Finding the strain along [100] under uniaxial stress at which Na2NiO2 (Immm) reaches a target mean nearest-neighbour distance

This search varies the strain along [100] under uniaxial stress for Na2NiO2 (Immm) until its mean nearest-neighbour distance comes within 0.001 Å of 2.058 Å. Each run uses r2SCAN in the unnamed code. Runs are possible only at 0, +1, +2 and +3 %.

A run at 0 % opens the search with 2.047 Å.

With the value too low, the search turns to +1 %, because stretching a crystal usually moves its atoms apart. The run gives 2.052 Å.

A linear estimate places the target at about +2.2 %. Since +2 % is the nearest available setting, the next run uses it and gives 2.058 Å.

That is within the tolerance. The search ends after three runs.